Among 9 elemental crystals, we look for an elastic constant C44 of 141 GPa within 5 GPa. Candidates are run one after another with PBE in VASP. For each candidate, the mean nearest-neighbour distance from earlier calculations is as follows.

\begin{tabular}{lr}
\hline
candidate & mean nearest-neighbour distance (Å) \\
\hline
Zr (hcp) & 3.193 \\
Mg (bcc) & 3.097 \\
Co (hcp) & 2.475 \\
Tl (bcc) & 3.442 \\
Sn (P6\_3/mmc) & 2.874 \\
Pb (fcc) & 3.565 \\
Cu (fcc) & 2.568 \\
Mn (bcc) & 2.405 \\
Ru (hcp) & 2.660 \\
\hline
\end{tabular}

Guiding the search is a trend seen earlier in elemental crystals, whose members with a larger mean nearest-neighbour distance mostly show a lower elastic constant C44.

The first candidate is Mg, with an elastic constant C44 of 31 GPa.

The value lies below the target. Next is Mn, whose mean nearest-neighbour distance of 2.405 Å is smaller, and it gives 140 GPa.

With this result, the crystal that was looked for is found after two runs.